For Sn (I4_1/amd), the pressure giving a lattice parameter c of 3.1102 Å, within 0.0030 Å, was sought. The runs used LDA+SOC in VASP 6.6.1. Runs were available for 0, 1, 2 and 3 GPa, and only for these.

A first run was made at 0 GPa. It gave 3.1600 Å. The value so far was too high. Because pressure usually shortens the lattice parameters, the next run used 1 GPa, which gave 3.1412 Å. Taking a straight line through the previous two runs, the target lay at about 2.6 GPa. 3 GPa was the nearest setting available and gave 3.1083 Å. The result lay within the tolerance of the target, so no further runs were made.